# Which of the crystals that contain cadmium has the wanted elastic constant C12

Which of these 9 crystals that contain cadmium has an elastic constant C12 of 76.79 GPa, within 3.00 GPa? We find out by calculating one candidate after another with MACE-MPA-0 in MACE.

From earlier calculations, the volume per atom of each candidate is already known:

```
candidate	structure	volume per atom (Å³)
CdCuO2	R3m	14.236
Ti2CdHg	Heusler	18.986
Cd4HgSe2S3	R3m	28.000
MgZn4CdO6	P3m1	13.055
Ti12TlCd2Sn	P-6m2	17.995
LaCd2Ge2	P-3m1	25.624
CaCd2SbP	P3m1	26.243
ZnCd4O5	I4/m	12.908
Cd3PbTe4	Pm-3m	30.632
```

Among crystals that contain cadmium, a larger volume per atom has mostly gone with a lower elastic constant C12 in earlier results, so the search uses that.

The first run, for LaCd2Ge2, gives 40.94 GPa.

The value falls short. A smaller volume per atom should help, so Ti12TlCd2Sn, at 17.995 Å³. It gives 122.31 GPa.

Too high. So next a crystal with a larger volume per atom: Ti2CdHg, whose volume per atom is 18.986 Å³. It gives 97.58 GPa.

So this is where the search stops. Going by the results so far and the rule we used to pick candidates, the crystal we want should have a volume per atom between 18.986 Å³ and 25.624 Å³. None of the untried candidates falls in that range. The closest we got was Ti2CdHg's, at 97.58 GPa.